**Finding the pressure that gives CsLuC2O6 (C2/c) the wanted mean nearest-neighbour distance**

The task here is to find the pressure at which CsLuC2O6 (C2/c) has a mean nearest-neighbour distance of 1.520 Å, allowing 0.002 Å either way. The calculations use PBEsol in GPAW 26.7.0. I can only run the calculation at the following settings: 0, 5, 10 and 20 GPa.

The first run, at 0 GPa, gives 1.545 Å. My result is too high at this point. Since pressure usually brings the atoms closer together, the next setting should be 5 GPa. It gives 1.533 Å. Fitting a straight line through the two latest runs, I estimate 10.4 GPa. At 10 GPa, the closest setting available, the value is 1.520 Å. The result is close enough to the target, so I end the search after three runs.